On the pressure required for a given density of InSe (P6_3/mmc)

At what pressure does the density of InSe (P6_3/mmc) reach 8.16 g/cm³, to within 0.10 g/cm³? This question is addressed here by calculations with PBE+D3(BJ) in the unnamed plane-wave code. The set of settings at which calculations were possible is limited to -1, 0, 0.9, 2.1, 15, 22.5 and 30 GPa.

Calculated at 0 GPa, the value is 5.46 g/cm³. The search has so far produced a value that is too low. As pressure raises the density, the next run is made at 2.1 GPa, which returns 5.81 g/cm³. On a linear estimate from the last two points, the target should be reached at roughly 16.20 GPa. At 15 GPa, the nearest setting available, the calculation gives 7.09 g/cm³. A straight line through the last two results reaches the target at about 25.78 GPa. The nearest available setting is 22.5 GPa, which gives 7.63 g/cm³. Drawing a straight line through the two most recent results suggests about 29.86 GPa. The run is therefore made at 30 GPa, the nearest available setting, and yields 8.12 g/cm³. With this result inside the tolerance, the search is complete after five runs.